# Screening crystals that contain sulfur for a target effective hole mass

The search covers 13 crystals that contain sulfur. Sought: an effective hole mass of 0.277 mₑ within 0.040 mₑ, calculated with r2SCAN in VASP, one candidate per run. Candidates and their band gap from prior calculations:

```
candidate           band gap (eV)
KNbS3 (R3m)                 0.685
Na2SrSnS4 (I-42m)           2.964
HfSnS4 (I-4)                1.915
ZnAu2SiS4 (I-42m)           0.771
Cd3Pb3SeS5 (P3m1)           0.762
Cu3PS3 (R3c)                1.411
Rb2Pt3Se2S2 (Cmmm)          1.401
Ge2SnS2O4 (P1)              2.231
Ag3Bi2SbS6 (P-3m1)          0.427
ZnCd4Se2S3 (R3m)            1.047
PbBiSbS3O3 (P1)             0.795
CdPb2S3 (Immm)              0.897
AlInS3 (Cc)                 2.199
```

The choice of candidate relies on earlier results for crystals that contain sulfur, in which a larger band gap mostly came with a larger effective hole mass.

1. For Rb2Pt3Se2S2, calculated first, the result is 1.043 mₑ.
2. A smaller band gap should lower the result. Candidate Ag3Bi2SbS6 (0.427 eV) gives 0.293 mₑ.

The target was 0.277 mₑ, and this crystal meets it. Search stopped after two runs.